Tuning the ionisation energy of Sn3Se4S2 (single layer) by strain along the line at right angles to a shortest lattice vector under uniaxial stress

Goal: an ionisation energy of 6.448 eV (within 0.008 eV) for Sn3Se4S2 (single layer), reached by changing the strain along the line at right angles to a shortest lattice vector under uniaxial stress. Calculations were done with r2SCAN in GPAW. Runs were only possible at -2, -1, 0, +1 and +2 %.

At 0 %, the first calculation gave 6.573 eV.

The value was above the target. Since the direction was not yet known, we tried -2 % next and got 6.449 eV.

This was within the tolerance, so the search ended after two runs.